For BeO (P4_2/mnm), I want the biaxial strain in the (001) plane that puts the volume per atom at 7.398 Å³, within 0.020 Å³. The runs use PBE in the unnamed plane-wave code. I can give results for -2, -1, 0, +1 and +2 % only, since these are the settings at which runs are possible.

I start at 0 %, which gives 7.286 Å³.

Because stretching a crystal usually gives it more volume and the current value is too low, the next setting to try is +2 %. It gives 7.514 Å³.

A straight line through the last two runs reaches the target at about +1.0 %. The nearest available setting is +1 %, which gives 7.398 Å³.

This is within the tolerance, so I stopped after three runs.